Choosing among crystals that contain scandium by their maximum zone-centre phonon frequencies without LO shift

Problem: find a crystal among 13 crystals that contain scandium with a maximum zone-centre phonon frequency without LO shift of 429.8 cm⁻¹, within 20.0 cm⁻¹. Method: calculate the maximum zone-centre phonon frequency without LO shift with PET-MAD-S 1.6 in UPET, candidate by candidate. For each candidate the bulk modulus is already known from earlier calculations:

```
candidate    structure  bulk modulus (GPa)
ScAlGa2S6           R3                  93
ScZn4           I4/mmm                  79
Sc2TiAgN4        P-6m2                 159
ScAg3Bi2Se6      P-3m1                  61
ScVMo2            P2/m                 163
KScTe2            R-3m                  24
Sc2CN           P4/mmm                 169
ScZn2S3F         P-6m2                 110
Sc3AlIn2N6        C2/m                 199
LaSc2S4Cl       P4/mmm                  56
YSc2In2N5          R3m                 181
ScAlCu2SeS3         P1                  74
Sc5GeTe4          I4/m                  63
```

Among crystals that contain scandium, a higher bulk modulus mostly goes with a higher maximum zone-centre phonon frequency without LO shift, according to earlier results. We use this to choose the next candidate.

The search starts with Sc5GeTe4, which gives 249.6 cm⁻¹.

The result is below the target. We therefore turn to a crystal with a higher bulk modulus, namely Sc2TiAgN4 (159 GPa), and obtain 629.3 cm⁻¹.

A straight line through the last two results puts the target at a bulk modulus of about 109 GPa. Among the remaining candidates, ScZn2S3F comes nearest, with 110 GPa, and gives 419.9 cm⁻¹.

This is the crystal we were looking for, so the search ends here.